Finding the pressure that gives InCuSe2 (I-42d) its wanted volume per atom

The task: find the pressure that gives InCuSe2 (I-42d) a volume per atom of 24.550 Å³, within 0.040 Å³. We use PBE in the unnamed code. The available runs use 0, 0.5, 1 and 2 GPa, and nothing lies in between.

The search begins at 0 GPa, which gives 25.424 Å³. At this point the value is too high. The next run uses 0.5 GPa, because pressure lowers the volume per atom, and it gives 25.192 Å³. A straight line through the last two runs reaches the target at about 1.88 GPa. The nearest available setting is 2 GPa, and it gives 24.563 Å³. The result falls within the tolerance, which completes the search.